This search asks which biaxial strain in the (0001) plane gives W2SeS3 (P3m1) a minimum direct gap of 1.116 eV, within 0.030 eV. The calculations are done with LDA in PySCF 2.15.1. The geometries used here come from an earlier relaxation with PBE+D3(BJ). Runs can be done at -2.4, -1.2, 0, +1.2 and +2.4 %, but not at any setting in between or beyond.

The first run, at 0 %, gives 1.436 eV. The value is above the target, but one run alone cannot tell us which way to move. A second run at −1.2 % gives 1.626 eV. A linear estimate from the last two runs points to about +2.0 %. We use +2.4 %, the nearest setting we can run, and obtain 1.111 eV. The run at +2.4 % gives 1.111 eV, which meets the target, so we stop after three runs.